For MnFe2CoB2 (Cm), the task is to find the biaxial strain in the (001) plane at which the maximum atomic spin moment equals 1.99 μB to within 0.01 μB. The runs below are PBE calculations done in Quantum ESPRESSO. Calculations are available at -1.6, -0.8, 0, +0.8 and +1.6 % and at no other settings.

At 0 %, the first run gives a value of 1.94 μB. This is too low, and a single run does not show which way to go. So a second run is made at -1.6 %. It gives 1.83 μB. A straight line through the last two runs reaches the target at about +0.73 %. The nearest available setting is +0.8 %, which gives 1.99 μB. Since this is close enough to 1.99 μB, the search is complete.

All runs described so far are summarised below, in the order in which they were performed.

| strain (%) | max. spin moment of an atom (μB) |
|---|---|
| 0 | 1.94 |
| -1.6 | 1.83 |
| 0.8 | 1.99 |